The question addressed was which of 11 crystals of space group I-4 attains a Debye temperature of 227.98 K, within 10.00 K. The Debye temperature was calculated successively for single candidates, using PBEsol with the unnamed code. Known values of the mean atomic mass for the candidates are listed as follows.

| candidate | mean atomic mass (u) |
|---|---|
| LiAgB2O4 | 25 |
| GaAgSiSe4 | 75 |
| ZrHfSiGeO8 | 42 |
| Ge5SnN8 | 42 |
| LaYV2O8 | 38 |
| LiAgB2Se4 | 57 |
| GaAgSnS4 | 61 |
| LiAgB2S4 | 33 |
| Ga4SbAsP2 | 67 |
| GaInCdTe4 | 115 |
| Ga2CdSe4 | 81 |

In earlier results for crystals of space group I-4, candidates with a higher mean atomic mass mostly showed a lower Debye temperature. The search is directed accordingly.

For Ga4SbAsP2, calculated first, the result was 348.60 K. Since the last result was too high, a candidate with a higher mean atomic mass was taken. For Ga2CdSe4 (81 u), 220.47 K was obtained. This crystal is therefore the one that was sought, and the search is ended.